At which pressure does the minimum optical phonon frequency of Mg2SeS (P3m1) reach 65.55 cm⁻¹, within 0.40 cm⁻¹? Answered by PBE calculations in VASP 6.6.1. Runs are possible only at 0, 1, 2 and 4 GPa.

Start at 0 GPa, giving 73.84 cm⁻¹. Too high at the first run, which used the outermost setting. The next run therefore uses 2 GPa and gives 70.01 cm⁻¹. The last two points, joined by a straight line, give about 4.3 GPa. Closest available is 4 GPa, giving 65.64 cm⁻¹. This lies within tolerance. No further runs are needed.